### Pressure and the minimum direct gap of SnSiO4 (Cmmm)

We seek the pressure at which SnSiO4 (Cmmm) has a minimum direct gap of 1.951 eV, within 0.020 eV. The answer comes from PBEsol calculations in Elk. All structures were first relaxed with PBE. The calculations here used those structures. The available settings are 0, 2, 4 and 8 GPa. No others can be used.

The first run, at 0 GPa, gives 1.753 eV. The search started from an extreme setting. That run gave a value that was too low. All remaining settings therefore lie on one side. The next choice was 2 GPa, which gave 1.858 eV. The last two runs define a straight line. It meets the target near 3.8 GPa. The nearest setting we can use is 4 GPa, which gives 1.960 eV. This matches the target within the tolerance, so the search ends after three runs.